# A density to order: picking from crystals of space group P4/mmm that contain aluminium

Among 11 crystals of space group P4/mmm that contain aluminium, we look for one whose density is 4.0 g/cm³, give or take 0.2 g/cm³, using LDA in GPAW 26.7.0 to calculate one candidate after another.

The following table lists the known mean atomic mass of each candidate.

```
candidate   mean atomic mass (u)
Al2CoRu                    53.49
NbAl                       59.94
VAl                        38.96
Al4CoNi2Ag                 49.01
Mg2TaAlO6                  35.25
Ti2AlRu                    55.95
Ca2TaAlO6                  38.41
TaAl                      103.97
TiAl5Cu                    35.19
TiAl                       37.42
Al2CoOs                    75.78
```

Earlier results for crystals of space group P4/mmm that contain aluminium show that those with a higher mean atomic mass mostly have a higher density. This guides the choice of the next candidate.

We begin with Al4CoNi2Ag. Its density comes out as 6.6 g/cm³. The value is above the target, so the next choice is TiAl5Cu, with a lower mean atomic mass of 35.19 u, and it gives 3.9 g/cm³. That matches the target of 4.0 g/cm³ within the tolerance, so the search ends with this crystal.